## Search over biaxial strain in the (0001) plane for a chosen density of MgRh6P4 (P-6m2)

For MgRh6P4 (P-6m2), the biaxial strain in the (0001) plane is sought at which the density comes to 8.35 g/cm³ (within 0.01 g/cm³). Calculations with r2SCAN in VASP were used for this. Calculations can be carried out at -1, 0, +1 and +2 % only.

A first calculation was made at 0 %, giving 8.42 g/cm³. The value so far is too high. Since stretching a crystal usually lowers its density, the next run uses +1 %, which gives 8.35 g/cm³. The target of 8.35 g/cm³ is thus met within tolerance, and the search stops here.